My question here is which of 10 crystals that contain selenium reaches an effective electron mass of 0.112 mₑ, with a tolerance of 0.010 mₑ. I answered it by calculating candidates one after another with LDA in VASP 6.6.1.

The table below gives the minimum direct gap for each candidate, as obtained in earlier calculations.

```
candidate,minimum direct gap (eV)
BiSeBr (Pnma),1.466
Cd6SeS5 (P3m1),0.630
Zn3Be2Te4Se (Imm2),1.545
Be2Cd2SeS3 (Pmm2),1.403
BeCd2Se3 (Cc),1.252
CsHgSbSe3 (Cmc2_1),1.011
K2Ge2Se5 (C2/c),1.174
BiSeCl (Pnma),1.577
BeCdSeS (Pmm2),1.523
BeSe (NiAs type),2.425
```

In earlier results for crystals that contain selenium, the minimum direct gap and the effective electron mass have mostly risen together, a larger minimum direct gap going with a larger effective electron mass. I follow this trend in picking the next candidate.

For BeCdSeS, the first candidate, I obtain 0.186 mₑ.

The result is above the target. Moving to a smaller minimum direct gap, I took BeCd2Se3, at 1.252 eV, which gives 0.116 mₑ.

With this, I have found the crystal sought. The search took two runs.